## Looking for the share of Te replaced by S that gives Sb4Te3Se3 (C2/m) the wanted formation energy

We want the formation energy of Sb4Te3Se3 (C2/m) at −0.178 eV/atom, within 0.006 eV/atom, and need the share of Te replaced by S that gets us there. Method: PBE+D3(BJ), program: VASP. The available settings are limited to 0, 33.3, 66.7 and 100 %, and the answer must be sought among these.

Starting point 66.7 %, result −0.273 eV/atom. Too low so far. To see which direction helps, a second run at 33.3 %: −0.213 eV/atom. Going by a linear estimate, about 14 %. The nearest setting is 0 %, giving −0.180 eV/atom. This falls within the tolerance of the target, and the search ends after three runs.